Calculations with the unnamed plane-wave code at the LDA level are used to find the biaxial strain in the plane normal to [001] at which SiO2 (P3_221) has a band gap of 5.97 eV ± 0.01 eV. Calculations are available only at -2.25, -1.5, -0.75 and 0 %.

Starting value: 5.82 eV at 0 %. −0.75 % is run second. The first run used an extreme setting and gave too low a value, which leaves only settings on one side. The value for −0.75 % is 5.87 eV.

A straight line through the last two runs reaches the target at about −2.25 %. The nearest available setting is −2.25 %, which gives 5.97 eV. That lies within the tolerance, so no further runs are made.